### Finding the biaxial strain in the (0001) plane for a target strain normal to the plane in MoTe2 (P6_3/mmc)

At which biaxial strain in the (0001) plane does the strain normal to the plane of MoTe2 (P6_3/mmc) reach −0.8 %, within 0.1 %? We answer this with LDA calculations in CP2K 2026.2. Runs are only possible at the settings -1.5, -0.75, +0.75 and +1.5 %.

The search begins at +0.75 %, with a result of −0.4 %.

The current result is too high, and a crystal that is stretched in a plane usually gets thinner across it. The search therefore moves to +1.5 % and obtains −0.8 %.

This is within the tolerance, so the search ends.